Finding the strain along [1-100] under uniaxial stress that gives GeBi2Te4 (R-3m) the wanted mean nearest-neighbour distance

We want to find the strain along [1-100] under uniaxial stress that brings the mean nearest-neighbour distance of GeBi2Te4 (R-3m) to 3.017 Å, within 0.002 Å. The mean nearest-neighbour distance is calculated with r2SCAN+rVV10, using the unnamed plane-wave code. Calculations can be run only at the following settings: -3.6, -2.4, -1.2 and 0 %.

Starting at 0 %, the calculation gives 3.027 Å. The value so far is too high. Since stretching a crystal usually moves its atoms apart, the next run moves to -1.2 %, which gives 3.016 Å.

The value falls within the tolerance of the target, which completes the search in two runs. If one interpolates between the runs, the 3.017 Å mark would be hit at roughly -1.09 %.